The task is to find, among 10 crystals of space group P-43m, one with a density of 11.73 g/cm³ to within 0.10 g/cm³. Candidates are calculated one by one with PBEsol in VASP 6.6.1. The mean atomic mass of each candidate is already known and is listed below.

```
candidate    mean atomic mass (u)
Mg4MnN4                     23.13
ZnCd3Se4                    89.81
Mg3CdO4                     31.17
Ti4Pt4SnPb3                142.67
Mg4TeSe3                    57.72
Rb4HfSe4                    92.92
K5Na3O4                     27.37
Ge5Sn3                      89.91
MgZn3S4                     43.59
Zn4Se3S                     66.31
```

Earlier results for crystals of space group P-43m show that those with a higher mean atomic mass mostly have a higher density. This guides the choice of candidate.

1. The first candidate is Zn4Se3S, with a density of 5.10 g/cm³.
2. With the result below the target, Ti4Pt4SnPb3 follows, having a mean atomic mass of 142.67 u, which is higher. Its result is 11.75 g/cm³.

The result falls within the tolerance of the target, so this is the crystal being sought.